This part looks for a crystal among 12 point defects in crystals that contain oxygen whose change in volume per atom is 13.827 %, with a tolerance of 0.500 %. Candidates are calculated one after the other with r2SCAN, using GPAW 26.7.0. The following table shows the distance to the site's neighbours of the candidates, which is known from earlier calculations.

```
candidate  crystal structure                                          defect  mean distance to neighbours (Å)
Ba2TiSnO6              Fm-3m                                         16.7% P                           2.4288
GaInCu2O4               Pnnm                                        12.5% Cl                           2.5064
ZrO2                    Ccce  25% F, +1.5% biaxial strain in the (110) plane                           2.2433
LiTaO3                   R-3                                           25% W                           1.9879
GeSnO4               P-42_1m                      In-doped, cell of 24 atoms                           2.1134
RuWO4                   Cmmm                                           25% P                           2.3466
WO3                  P-42_1m                                         8.33% N                           1.9088
Ba2HfRuO6              Fm-3m                                         16.7% N                           2.0548
SrO                rock salt                      Br-doped, cell of 32 atoms                           2.8550
SnSiO4               P-42_1m                      Bi-doped, cell of 24 atoms                           2.1565
ZnGeO3                   R3c                      In-doped, cell of 40 atoms                           2.1141
MgZnIn4O8              F-43m                                         12.5% F                           2.3315
```

Among point defects in crystals that contain oxygen, a larger distance to the site's neighbours has mostly been found together with a larger change in volume per atom in earlier results, so this helped decide which candidate to try next. The search starts with Ba2HfRuO6 with 16.7% N, which gives 1.694 %. The value is too low. The next choice is therefore Ba2TiSnO6 with 16.7% P, which has a larger distance to the site's neighbours of 2.4288 Å, and its result is 13.622 %. The result is within the tolerance, which means this crystal is the answer, found after two runs.